The band gap of WTeS (R3m) is calculated at several values of pressure with G0W0@PBEsol in VASP 6.6.1, until it reaches 0.75 eV to within 0.01 eV. Structural relaxation was carried out separately, with PBE+D3(BJ), before these values were calculated. Runs can be carried out at 0, 1, 2 and 4 GPa, and nowhere in between.

The search begins at 0 GPa, which gives 0.81 eV. With the first result too high at an end of the range, only one side of the settings was left to try. Setting 1 GPa came next and yielded 0.75 eV. This meets the target within the tolerance, so the search is complete after two runs.